Target: a band gap of 1.109 eV, within 0.100 eV, from a pool of 14 crystals of space group R3m. Each run covers one candidate, using PBE in Quantum ESPRESSO.

The table below lists the formation energy for each candidate, as known from earlier calculations.

| candidate | formation energy (eV/atom) |
|---|---|
| HfPbO2F2 | -2.81 |
| AlInHgO4 | -1.58 |
| Al2Cu2Ag | -0.06 |
| AlCoCu2 | -0.01 |
| MgZn4Se5 | -0.81 |
| Ga4InSb4As | -0.16 |
| ZrTiPb2O6 | -2.39 |
| MgMnAs2 | -0.04 |
| TaNbCN | -0.84 |
| Al7As5P2 | -0.52 |
| Mg2Zn5O7 | -1.75 |
| Mg2Hg3SeS4 | -0.62 |
| In4As3P | -0.23 |
| CdPbSeS | -0.52 |

The choice is guided by earlier results for crystals of space group R3m: where the formation energy is higher, the band gap is mostly smaller. First up is Mg2Hg3SeS4: 0.315 eV. Since the result falls short, the next pick has a lower formation energy: AlInHgO4 at -1.58 eV/atom, yielding 0.165 eV. This run on AlInHgO4 went the wrong way, showing that formation energy is not the only factor. We continue the search. With the result too low, we turn to HfPbO2F2, which has a lower formation energy (-2.81 eV/atom). Result: 3.466 eV. A straight line through the last two results puts the target at a formation energy of about -1.93 eV/atom. Of the candidates left, Mg2Zn5O7 comes nearest with -1.75 eV/atom, and it gives 1.110 eV. The search is therefore over: this crystal meets 1.109 eV.